NiAuPdSn (P3m1): biaxial strain in the (11-20) plane needed for a chosen density

Target: a density of 11.32 g/cm³ for NiAuPdSn (P3m1), within 0.01 g/cm³, to be reached by adjusting the biaxial strain in the (11-20) plane. Runs use PBEsol in VASP. Calculations are available at -2.4, -1.2, 0, +1.2 and +2.4 % and at no other settings.

First run at 0 % gives 11.29 g/cm³. Stretching a crystal usually lowers its density. With the current value too low, that points to -1.2 %, which gives 11.34 g/cm³. Search ends without a match. 11.32 g/cm³ lies between the results of the neighbours -1.2 % and 0 %, yet both miss the tolerance. -1.2 % comes closest at 11.34 g/cm³, and linear interpolation puts the target near -0.7 %.